Selecting one of the crystals of space group Cm by its maximum zone-centre phonon frequency without LO shift

Which of 16 crystals of space group Cm has a maximum zone-centre phonon frequency without LO shift of 212.71 cm⁻¹, within 20.00 cm⁻¹? The maximum zone-centre phonon frequency without LO shift is calculated for one candidate at a time, with PBEsol in the unnamed plane-wave code.

The following table shows the volume per atom for each candidate, taken from earlier calculations.

| candidate | volume per atom (Å³) |
|---|---|
| AlInBSb3 | 26.426 |
| AlInBAs3 | 20.817 |
| Al6SbAsP4 | 22.094 |
| ZnSnTe2 | 27.473 |
| Al3GaO6 | 9.750 |
| Ga3Sn | 21.726 |
| AlGa4InAs6 | 23.537 |
| CdCu2SiTe3Se | 25.856 |
| AlInBP3 | 18.394 |
| InCdAgSe3 | 27.616 |
| ScInO3 | 12.496 |
| Sc2Al3BN6 | 11.237 |
| Si3Sn2 | 25.308 |
| GaIn3As4 | 26.754 |
| ZnAlCuSe3 | 21.671 |
| ZnCu2SnSe3S | 21.785 |

Earlier results for crystals of space group Cm show that those with a larger volume per atom mostly have a lower maximum zone-centre phonon frequency without LO shift. This trend guided the choice of candidates.

The first calculation, for Si3Sn2, gives 468.40 cm⁻¹.

The result is too high. The next crystal, InCdAgSe3, has a larger volume per atom of 27.616 Å³. It yields 216.63 cm⁻¹.

This crystal is therefore the one sought.